This search covers 12 crystals that contain gallium. The target is a band gap of 0.948 eV, within 0.070 eV. HISS+SOC calculations in the unnamed code are run for one candidate at a time. The crystal structures were relaxed beforehand with r2SCAN.

The following table gives the mean atomic mass of all candidates. These values were available before the search.

```
candidate   structure  mean atomic mass (u)
ZnGaCuSe3          Cm                 72.59
AlGa3InP5         R3m                 50.58
AlGa3InAs5        R3m                 72.56
AlGa4P4N          R3m                 44.38
Ga3SbP2          P3m1                 65.48
AlGaSbP          P3m1                 62.36
Ga7Sb3As4         R3m                 82.36
Ga3In2P5        I-4m2                 59.37
AlGa3InSb5        R3m                 95.98
GaIn3As4         Pmm2                 89.23
Ga3In2N5        I-4m2                 50.88
GaIn3P4          Pmm2                 67.26
```

Earlier results indicate a rule for crystals that contain gallium. Those with a higher mean atomic mass mostly show a smaller band gap. The search relies on this rule.

Candidate one is GaIn3As4. Its calculated band gap is 0.687 eV. The target is higher than this result. A candidate with a lower mean atomic mass is therefore chosen. Ga7Sb3As4, at 82.36 u, gives 0.149 eV. Contrary to expectation, Ga7Sb3As4 moved the result away from the target. The mean atomic mass is only a rough guide. Since the value fell short of the target, the next candidate had a lower mean atomic mass. This was Ga3SbP2 (65.48 u), which gave 0.551 eV. The target is estimated at a mean atomic mass of about 48.81 u by a straight line through the last two points, and AlGa3InP5, with 50.58 u, is the closest remaining choice. It gives 2.135 eV. From a linear estimate through the last two points, the target lies at a mean atomic mass of about 61.75 u. AlGaSbP, at 62.36 u, comes closest and returns 0.940 eV. This is the crystal that was looked for. No further candidates need to be checked.